This section determines the strain along [100] under uniaxial stress required for ScBN2 (C2/m) to reach a volume per atom of 9.11 Å³ within 0.01 Å³. All runs were performed in VASP 6.6.1 at the PBEsol level. Runs can be carried out at -2, -1, 0, +1 and +2 % and at no other settings.

The first run, at -2 %, gave 9.00 Å³. It is known that stretching a crystal usually gives it more volume. Because the current value is too low, -1 % was chosen next, and it yielded 9.02 Å³. The change was in the right direction but insufficient, and +1 % was therefore tried next, yielding 9.07 Å³. Joining the last two results by a straight line puts the target at roughly +2.6 %. At +2 %, the nearest available setting, the result was 9.11 Å³. The target of 9.11 Å³ is thereby met within the tolerance, and the search was stopped.